This page tracks a search among 15 crystals of space group Imm2 that contain nitrogen. The goal is a maximum zone-centre phonon frequency without LO shift of 553 cm⁻¹, give or take 20 cm⁻¹. Candidates are calculated one by one with PBE in the unnamed code.

The table below shows the mean nearest-neighbour distance for each candidate. These values come from earlier calculations.

| candidate | mean nearest-neighbour distance (Å) |
|---|---|
| Zr3Hf3N8 | 2.1289 |
| In5AsN4 | 2.2374 |
| YScGaN3 | 2.2123 |
| Zr3Sn3N8 | 2.1334 |
| Hf3Ti3N8 | 2.0009 |
| Al2GaAsN2 | 2.0240 |
| GaIn2As2N | 2.2875 |
| Hf3C3N8 | 1.5617 |
| Hf3Pb3N8 | 2.1809 |
| Zr3Si3N8 | 1.8095 |
| Ga3Sb2N | 2.2335 |
| Hf3Si3N8 | 1.8097 |
| TaVN2 | 2.1259 |
| TiTaN2 | 2.1713 |
| YScAlN3 | 2.1676 |

In earlier results for crystals of space group Imm2 that contain nitrogen, candidates whose mean nearest-neighbour distance is larger mostly have a maximum zone-centre phonon frequency without LO shift that is lower. We rely on this when choosing.

Candidate 1 is Hf3Si3N8. It gives 908 cm⁻¹. Above target. The next choice is YScAlN3, with a larger mean nearest-neighbour distance of 2.1676 Å. Its result is 590 cm⁻¹. A linear estimate from the last two points suggests a mean nearest-neighbour distance near 2.2092 Å. The closest remaining crystal is YScGaN3, at 2.2123 Å. The result is 563 cm⁻¹. This crystal meets the target of 553 cm⁻¹ within the tolerance. We stop here, after three runs.